This search looks for the biaxial strain in the (0001) plane that brings the in-plane stress of AlBPN (P-6m2) to −5.88 GPa, to within 1.00 GPa, using PBE+D3(BJ) in Quantum ESPRESSO 7.5. Runs are available at -2, -1, +1 and +2 % and at no other settings.

A first calculation at +2 % yields 10.90 GPa. So far the result is too high. Physics offers a guide here: more stretching needs more tensile stress. Following that hint, the next run uses +1 % and yields 5.74 GPa.

On a linear estimate, the target lies at about −1.3 %. The nearest setting that can be used is −1 %, and it gives −6.37 GPa. This is within the tolerance of the target value, so no further runs are needed.